**A screen of crystals of space group P4/mmm by density**

Among 9 crystals of space group P4/mmm, we seek one whose density is 7.26 g/cm³ within 0.20 g/cm³, calculating candidates one by one with PET-OMAD-S in UPET.

The table gives the known mean atomic mass of every candidate.

```
candidate   mean atomic mass (u)
TiAgIr2                    135.0
Mg2CdPI2Cl                  68.7
ZnCu                        64.5
SnPbSe2                    121.0
TaNbN2                      75.5
CaTi2PbO6                   43.9
ZnPtTeSe                   116.8
TiZn2Ir                     92.7
LaGa6Pd                     83.0
```

The choice is guided by earlier results for crystals of space group P4/mmm: in these, a higher mean atomic mass mostly comes with a higher density. The search opens with Mg2CdPI2Cl, at 4.43 g/cm³. A value that is too low calls for a higher mean atomic mass, so LaGa6Pd, whose mean atomic mass is 83.0 u, is calculated next, giving 7.38 g/cm³. The search therefore ends here, with this crystal as the one sought.